The minimum direct gap of GaAlSb2 (R3m) is to be brought to 0.629 eV, within 0.020 eV, by adjusting the biaxial strain in the (0001) plane. Each setting is calculated with PBE using CP2K. Before these calculations, the crystal structures were relaxed with LDA. Calculations are available only at the following settings: -3, -2, -1 and 0 %.

A first calculation at 0 % gives 0.496 eV. The search proceeds to -2 % and obtains 0.675 eV. This follows from the first run, made at the edge of the range, having returned too low a value, which left only one side to explore. The results at -2 % and 0 % lie on either side of the target. A run at -1 %, between them, gives 0.597 eV. No setting meets the tolerance. The neighbouring settings -2 % and -1 % give results on either side of the target of 0.629 eV, but neither is close enough. The nearer is -1 %, at 0.597 eV, and linear interpolation between the two places the target at about -1.4 %.